We want the mean nearest-neighbour distance of Al2CdS4 (I-4) to be 2.3043 Å, within 0.0007 Å. The question is which biaxial strain in the (110) plane gives this. Calculations with PBEsol in VASP answer it. The runs can be done at -1.2, 0, +1.2 and +2.4 %. No other settings are possible.

The first run is at 0 %. It gives 2.2992 Å.

The value so far is too low. We know that stretching a crystal usually moves its atoms apart. So the next setting is +1.2 %, on the side this points to. It gives 2.3031 Å.

The value moved toward the target but did not reach it. So we continue to +2.4 %. It gives 2.3064 Å.

Compare the neighbouring settings +1.2 % and +2.4 %. One result lies above 2.3043 Å and one below. Neither is within the tolerance, so no setting fits. The nearer result belongs to +1.2 %: 2.3031 Å. A straight line between them meets the target at about +1.6 %.